Which biaxial strain in the (001) plane brings the mean nearest-neighbour distance of Ba2CuO3 (Immm) to 2.1981 Å, give or take 0.0004 Å? The answer comes from r2SCAN calculations in VASP. The data set covers 0, +1.2, +2.4 and +3.6 % and no intermediate settings.

Starting at 0 % gives a value of 2.1994 Å.

Starting from an end of the range produced a value that was too high, so all remaining candidates lie on one side. Next in line is +2.4 %, with a result of 2.1874 Å.

Results at 0 % and +2.4 % lie on either side of the target, so +1.2 %, lying between them, is next. It gives 2.1972 Å.

Neither 0 % nor +1.2 % gives a result within the tolerance, even though these neighbouring settings enclose the target of 2.1981 Å. The better of the two is +1.2 %, at 2.1972 Å. A linear estimate between them puts the target at about +0.7 %.